Here the aim is to find, among 10 crystals of three elements, one with a mean nearest-neighbour distance of 2.6518 Å, within 0.0300 Å. The calculations use PET-MAD-S 1.6+D3(BJ) in UPET and cover one candidate at a time.

The candidates and their known values of mean atomic mass are shown below.

| candidate | structure | mean atomic mass (u) |
|---|---|---|
| Al5GaN6 | Cm | 24.06 |
| BaCa2F6 | P-3m1 | 36.83 |
| MgHg3Te4 | P-43m | 142.06 |
| Sr3WO6 | R-3 | 54.27 |
| CdHgS2 | Pmn2_1 | 94.28 |
| Ge2SiN4 | P2_1/m | 32.77 |
| SrBi2O6 | P-31m | 66.84 |
| LiTaO3 | R-3 | 47.18 |
| Si2CN4 | Aea2 | 17.74 |
| PbTiO3 | Amm2 | 60.61 |

The choice is guided by earlier results. For crystals of three elements, those with a higher mean atomic mass mostly show a larger mean nearest-neighbour distance.

The search begins with Al5GaN6, which gives 1.8856 Å.

This is too low. So the next candidate should have a higher mean atomic mass. It is CdHgS2, with a mean atomic mass of 94.28 u. It gives 2.5364 Å.

The result is too low. The next candidate is MgHg3Te4, with a higher mean atomic mass of 142.06 u. It gives 2.8007 Å.

No crystal met the target. The search rule and the computed values together suggest a mean atomic mass of 94.28 u to 142.06 u. Every untried candidate lies outside this range. In total, three runs were made. The closest result was 2.5364 Å, obtained for CdHgS2.